Using VASP with G0W0@PBE, the band gap is calculated for candidates from 14 crystals that contain selenium, one at a time, until one reaches 0.80 eV within 0.10 eV. Note on method: the structures were relaxed with r2SCAN ahead of, and independently of, the calculations reported here. The table below lists the known mean atomic mass of each candidate.

<table>
<tr><th>candidate</th><th>structure</th><th>mean atomic mass (u)</th></tr>
<tr><td>NaSeCN</td><td>R3m</td><td>32.0</td></tr>
<tr><td>Tl3AsSeS2</td><td>Cm</td><td>118.7</td></tr>
<tr><td>Pb2TeSe</td><td>P4/mmm</td><td>155.2</td></tr>
<tr><td>K2Se</td><td>antifluorite</td><td>52.4</td></tr>
<tr><td>SrSe</td><td>rock salt</td><td>83.3</td></tr>
<tr><td>ZrSeO</td><td>half-Heusler</td><td>62.1</td></tr>
<tr><td>NaAgSe</td><td>P4/nmm</td><td>69.9</td></tr>
<tr><td>RbAgSe</td><td>half-Heusler</td><td>90.8</td></tr>
<tr><td>Tl3AsSe3</td><td>R3m</td><td>132.1</td></tr>
<tr><td>CaSe</td><td>rock salt</td><td>59.5</td></tr>
<tr><td>Zn2SeS</td><td>P-4m2</td><td>60.4</td></tr>
<tr><td>NaBiSe2</td><td>R-3m</td><td>97.5</td></tr>
<tr><td>Mg5PbSe3S3</td><td>Cm</td><td>55.2</td></tr>
<tr><td>PbSe</td><td>rock salt</td><td>143.1</td></tr>
</table>

The choice is guided by earlier results for crystals that contain selenium, in which a higher mean atomic mass usually accompanies a smaller band gap.

The first candidate is Tl3AsSeS2, whose band gap comes out at 1.51 eV.

The result lies above the target. The next choice, Tl3AsSe3, has a higher mean atomic mass of 132.1 u and gives 1.22 eV.

Linear estimate from the last two results: mean atomic mass about 151.5 u. Closest remaining candidate: Pb2TeSe, at 155.2 u. Result: 0.47 eV.

Drawing a straight line through the two latest results gives a mean atomic mass of about 145.0 u. PbSe, with 143.1 u, is the nearest of those remaining and gives 0.73 eV.

This meets the target of 0.80 eV to within tolerance, and the search among the crystals ends.